The aim was a volume per atom of 31.07 Å³ for Zn3CdHgTe5 (Cm), within 0.01 Å³, by varying the strain along [001] under uniaxial stress. Calculations used PBE+D4 in CP2K. Only 0, +1, +2 and +3 % are available as settings for the runs.

Starting at 0 %, we obtain 31.00 Å³. The current result is too low. Because stretching a crystal usually gives it more volume, the search moved to +2 %, which gave 31.14 Å³. A straight line through the last two runs reaches the target at about +1.0 %. The nearest available setting is +1 %, which gives 31.07 Å³. This is within the tolerance, and the search ends.